The question is which shear strain between [1-100] and [0001] gives Pd (hcp) a mean nearest-neighbour distance of 2.739 Å, to within 0.001 Å. I answered it with MEAM calculations in LAMMPS. Runs are only available at 0, +2.25, +4.5 and +6.75 %.

I started at 0 % and got 2.741 Å.

The value from the first run, at the edge of the available settings, is too high. That leaves one direction only, and +2.25 % gives 2.735 Å. 0 % and +2.25 % sit next to each other and their results straddle 2.739 Å, but both fall outside the tolerance. The nearer one is 0 %, at 2.741 Å. A linear estimate between them gives roughly +0.8 %.